I look among 11 crystals of space group R-3m for one with a maximum atomic spin moment of 0.53 μB within 0.10 μB, calculating each candidate in turn with LDA in GPAW. Before these calculations, the structures were relaxed with PBEsol. For each candidate, the density of states near the Fermi level is available from earlier calculations:

```json
[
  {"candidate": "Fe2SeO", "DOS within 0.2 eV of the Fermi level (states/eV per atom)": 0.89},
  {"candidate": "Mn2GaInNi4", "DOS within 0.2 eV of the Fermi level (states/eV per atom)": 0.67},
  {"candidate": "Ni5Cu3", "DOS within 0.2 eV of the Fermi level (states/eV per atom)": 1.27},
  {"candidate": "Co5Cu3", "DOS within 0.2 eV of the Fermi level (states/eV per atom)": 1.12},
  {"candidate": "Mn2Co3S2", "DOS within 0.2 eV of the Fermi level (states/eV per atom)": 0.81},
  {"candidate": "CoRu", "DOS within 0.2 eV of the Fermi level (states/eV per atom)": 1.39},
  {"candidate": "Nb2FePt3", "DOS within 0.2 eV of the Fermi level (states/eV per atom)": 1.35},
  {"candidate": "Hf2FePt3", "DOS within 0.2 eV of the Fermi level (states/eV per atom)": 0.95},
  {"candidate": "CoPd", "DOS within 0.2 eV of the Fermi level (states/eV per atom)": 1.11},
  {"candidate": "Mn2GaNi4Pb", "DOS within 0.2 eV of the Fermi level (states/eV per atom)": 0.63},
  {"candidate": "Co3PtGeS2", "DOS within 0.2 eV of the Fermi level (states/eV per atom)": 1.13}
]
```

Among crystals of space group R-3m, those with a higher density of states near the Fermi level have mostly shown a smaller maximum atomic spin moment in earlier results. I relied on this when selecting candidates.

1. I start with Nb2FePt3, whose maximum atomic spin moment comes out at 2.05 μB.
2. The result is too high. I move to a higher density of states near the Fermi level and try CoRu (1.39 states/eV per atom), which gives 0.46 μB.

This crystal meets the target of 0.53 μB, which ends the search.